Among 12 crystals of space group P3m1, a crystal with a lattice parameter a of 4.3541 Å, within 0.0300 Å, was sought. Candidates were calculated one after another using PBE+D3 in GPAW 26.7.0.

For each candidate, the mean atomic mass was known beforehand:

```
candidate	mean atomic mass (u)
Ga6AsP5	54
AlInSbAs	85
AlInBiAs	106
Zn2HgTe2Se	111
Al2InP3	44
Cd2PbTe3	136
Zn2CdHgS4	72
Al2InAs3	66
MgZnSbI	85
Al2SbAs	63
SnC	65
Al2InSb3	89
```

For crystals of space group P3m1, earlier results indicated that lattice parameter a mostly rose with mean atomic mass, with a higher mean atomic mass giving a larger lattice parameter a. Candidates were chosen accordingly.

1. Starting with Al2InSb3, the result was 4.4590 Å.
2. Since the last result exceeded the target, AlInSbAs was tried next, as its mean atomic mass of 85 u was lower. It gave 4.3370 Å.

Its result lay close enough to the target of 4.3541 Å, so this was the crystal that was looked for.